## Screening crystals that contain oxygen for a given band gap

Which of 12 crystals that contain oxygen has a band gap of 2.091 eV, within 0.200 eV? The band gap is calculated for one candidate at a time with optB88-vdW in SIESTA 5.4.2. For each candidate, the formation energy is already known from previous calculations:

| candidate | structure | formation energy (eV/atom) |
|---|---|---|
| Na2TaNbO6 | C2 | −2.820 |
| ZnSiO3 | R-3 | −2.379 |
| PbSeO3 | P2_1/m | −1.012 |
| CdO | rock salt | −1.347 |
| CdSnO3 | C2/m | −1.520 |
| ZrSiO4 | P-3m1 | −2.906 |
| Ni2SI2O | Pmm2 | −0.642 |
| NbGaO4 | P-4m2 | −2.506 |
| TaPbO3 | cubic perovskite | −2.457 |
| CaMg5GeSnO2 | Amm2 | −1.356 |
| HfTiO4 | P2/c | −3.613 |
| MgZn2CdO4 | Pm | −1.992 |

The choice of candidate follows a pattern seen earlier for crystals that contain oxygen. Where the formation energy is higher, the band gap is mostly smaller.

We begin with TaPbO3. Its band gap comes out as 0.000 eV.

The last value is too low. A lower formation energy points to HfTiO4, at −3.613 eV/atom, which gives 2.763 eV.

The last value is too high. A higher formation energy points to ZrSiO4, at −2.906 eV/atom, which gives 3.886 eV.

For ZrSiO4 the value went the wrong way, although the rule of thumb suggested otherwise. The formation energy alone does not decide the outcome. To lower the result, we choose NbGaO4, whose formation energy of −2.506 eV/atom is higher. The calculation gives 2.188 eV.

The search stops here, since this crystal meets the requirement. It took four runs.